For TiTa3C4 (C2/m), the share of C replaced by S is sought at which the lattice parameter b equals 3.208 Å within a tolerance of 0.004 Å. The calculations are done with SevenNet-0 in SevenNet 0.13.0. The settings for which runs can be made are limited to 0, 6.25, 12.5 and 25 %. Values between or beyond these cannot be calculated.

The search begins at 0 %, where the result is 3.146 Å. The first run, at the extreme setting, gave a value that was too low, which leaves only one direction open. The run at 12.5 % comes next and yields 3.208 Å. This is within the tolerance, and the search ends here.